Target: a minimum direct gap of 3.65 eV for Na4B2O5 (C2/c), within 0.01 eV, reached by adjusting the biaxial strain in the (100) plane. Each run is a PBE+D3 calculation in GPAW. Structures were relaxed beforehand with PBE, not with the method used here. Only the settings -1, 0, +1 and +2 % can be used for runs.

At +2 %, the first result is 3.58 eV. The result from the first run, made at one end of the settings, is too low. The search is thus confined to one side, and +1 % follows. The value obtained is 3.66 eV. The target is reached within the tolerance, and the search is stopped. By interpolation, the exact target of 3.65 eV corresponds to about +1.13 %.